For SrGaCu2 (R-3m), we seek the strain along [0001] under uniaxial stress that brings the uniaxial stress to 0.46 GPa, allowing a deviation of 0.10 GPa. The values come from VASP 6.6.1 calculations with r2SCAN. Calculations are available at -1, -0.5, +0.5 and +1 % and at no other settings.

A first calculation is made at −1 % and returns −0.98 GPa. With the current result too low, the next step follows from the fact that more stretching needs more tensile stress. That step is +0.5 %, and its value is 0.50 GPa. Since this falls within the tolerance, the search is complete. An interpolation between the runs places the exact value of 0.46 GPa at about +0.459 %.